Among 10 crystals of two elements, one is sought whose volume per atom lies within 0.7 Å³ of 8.3 Å³. The volume per atom is obtained candidate by candidate from r2SCAN+D4 calculations in VASP 6.6.1. The following table gives the known mean atomic mass of every candidate.

\begin{tabular}{lr}
\hline
candidate & mean atomic mass (u) \\
\hline
HfO2 (fluorite) & 70 \\
PbS (CsCl type) & 120 \\
LiW (Fd-3m) & 95 \\
PtS2 (CdI2 type) & 86 \\
YTe (rock salt) & 108 \\
PbS (rock salt) & 120 \\
GaSb (zinc blende) & 96 \\
CrN (WC type) & 33 \\
PtTe (zinc blende) & 161 \\
AlPt (CsCl type) & 111 \\
\hline
\end{tabular}

In earlier results for crystals of two elements, those with a higher mean atomic mass have mostly shown a larger volume per atom. The search makes use of this. AlPt is taken first. Its volume per atom is 14.3 Å³. The value lies above the target, so LiW, whose mean atomic mass of 95 u is lower, is calculated next, giving 14.7 Å³. The result for LiW moved away from the target, against the rule of thumb, so the mean atomic mass evidently does not decide the matter alone. With the result above the target, HfO2 follows, having a mean atomic mass of 70 u, which is lower. Its result is 10.6 Å³. With the result above the target, CrN follows, having a mean atomic mass of 33 u, which is lower. Its result is 7.9 Å³. With the target of 8.3 Å³ met within the tolerance, the search ends here, after four runs, with this crystal.